Using TM in VASP, we calculate the band gap of 14 crystals that contain zirconium one at a time until one lies within 0.20 eV of 2.52 eV. Previous calculations provide the mean nearest-neighbour distance of each candidate. The table lists them.

| candidate | mean nearest-neighbour distance (Å) |
|---|---|
| Sr2ZrTiO6 (P4/mmm) | 2.1481 |
| ZrV3CN3 (Amm2) | 2.0376 |
| Ba2ScZrO6 (Fm-3m) | 2.2704 |
| BaZrO3 (cubic perovskite) | 2.2775 |
| ZrCo2Si2 (I4/mmm) | 2.3536 |
| ZrNbN2 (P4/mmm) | 2.2453 |
| MgZrAlIr (F-43m) | 2.7704 |
| Zr4CN (Cmmm) | 2.2809 |
| MgZrInIr (F-43m) | 2.8444 |
| ZrSi3O8 (Cmmm) | 1.8166 |
| ZrHfO4 (I4_1/a) | 2.0609 |
| MgZrN2 (R-3m) | 2.2368 |
| Zr2SiGeO8 (I-4m2) | 1.7657 |
| Ba2ZrTiO6 (P4mm) | 2.1531 |

For crystals that contain zirconium, earlier results link a larger mean nearest-neighbour distance to a smaller band gap in most cases. The choice of candidates follows this rule. First we calculate Zr2SiGeO8: the band gap is 4.72 eV. We need a lower value and therefore a larger mean nearest-neighbour distance. The next candidate, Ba2ZrTiO6 (2.1531 Å), yields 2.48 eV. This crystal meets the target of 2.52 eV, and the search stops here.